Which of 9 crystals of space group P1 has a band gap of 0.91 eV, within 0.20 eV? We answer this by calculating candidates one by one with PBEsol in Quantum ESPRESSO 7.5.

We already know the mean atomic mass of every candidate, as the table below shows.

| candidate | mean atomic mass (u) |
|---|---|
| Ga2TeSe2 | 85 |
| Al12BiSb2As3P6 | 49 |
| Ge2Sb2Te5 | 114 |
| In12BiSb2As3P6 | 93 |
| Al2Ga2AsPN2 | 41 |
| ZrTi2Si3O12 | 26 |
| Mg2Zn4CdSnO8 | 42 |
| Ga12BiSb2As3P6 | 71 |
| HfSiCO6 | 35 |

In earlier results for crystals of space group P1, the mean atomic mass and the band gap mostly move in opposite directions, those with a higher mean atomic mass having a smaller band gap. We follow this trend in choosing. We begin with Ge2Sb2Te5, which gives 0.00 eV. Being below the target, this points to a lower mean atomic mass, so we try In12BiSb2As3P6 at 93 u. It yields 0.00 eV. Since the result is too low, we move to Ga2TeSe2, whose mean atomic mass of 85 u is lower. Its result is 1.07 eV. This crystal is the one we were looking for, found after three runs.